The question is which of 13 crystals that contain titanium has an electronic permittivity of 4.565, within 0.100. The electronic permittivity is calculated for one candidate at a time, with PBE in VASP 6.6.1.

We already have the minimum direct gap of each candidate from earlier calculations. The values are as follows.

| candidate | structure | minimum direct gap (eV) |
|---|---|---|
| SrTiO3 | Amm2 | 2.51 |
| NaTi2BiO6 | R3 | 2.82 |
| HfTiO4 | F-43m | 4.00 |
| RbNaTiF6 | F-43m | 4.76 |
| ZrHfTiSiO8 | I-4m2 | 3.66 |
| HfTi2O6 | C222 | 3.79 |
| Sr2HfTiO6 | I4/m | 2.67 |
| HfTiO4 | I4_1/amd | 3.51 |
| ZrTi2O6 | C222 | 3.74 |
| TiSiN2O | Cm | 2.05 |
| BaCaTi2O6 | Amm2 | 2.62 |
| Ti2GePbO6 | I4mm | 2.57 |
| TiGeO4 | P2_1/c | 1.47 |

Earlier results for crystals that contain titanium help here. In them, minimum direct gap and electronic permittivity mostly move in opposite directions. The choice of candidate follows from this. First, ZrTi2O6 is calculated. Its electronic permittivity is 3.322. Since the result is too low, the next candidate has a smaller minimum direct gap. It is NaTi2BiO6, whose minimum direct gap is 2.82 eV. The calculation gives 6.431. A linear estimate from the last two results points to a minimum direct gap of about 3.37 eV. The closest remaining candidate is HfTiO4 (I4_1/amd), with 3.51 eV. Its result is 4.960. A straight line through the last two results puts the target at a minimum direct gap of about 3.70 eV. Among the remaining candidates, ZrHfTiSiO8 comes nearest, at 3.66 eV. It gives 4.566. The result lies within the tolerance. So this is the crystal sought.